### Finding the biaxial strain in the (0001) plane that gives TiRuO3 (R3c) a chosen band gap

Which biaxial strain in the (0001) plane gives TiRuO3 (R3c) a band gap of 0.290 eV, within 0.010 eV? To find out, we calculate the band gap with PBE in CP2K 2026.2 at several settings. The crystal structures used here had been relaxed beforehand with r2SCAN. The choice is restricted to -3, -2, -1 and 0 %, since these are the only settings at which a run can be made.

Our first calculation is made at 0 %. It gives 0.463 eV.
Starting at an end of the range gave a value that was too high. That leaves a single direction to search in, and the next choice is −1 %. It yields 0.368 eV.
By a straight-line estimate from the two latest runs, we need about −1.8 %. The closest setting is −2 %, which gives 0.296 eV.
We have our answer: −2 %, giving 0.296 eV. It took three runs to get there.

For reference, every run from the steps above is collected in the following table, in the order in which it was made.

\begin{tabular}{lr}
\hline
strain (\%) & band gap (eV) \\
\hline
0 & 0.463 \\
-1 & 0.368 \\
-2 & 0.296 \\
\hline
\end{tabular}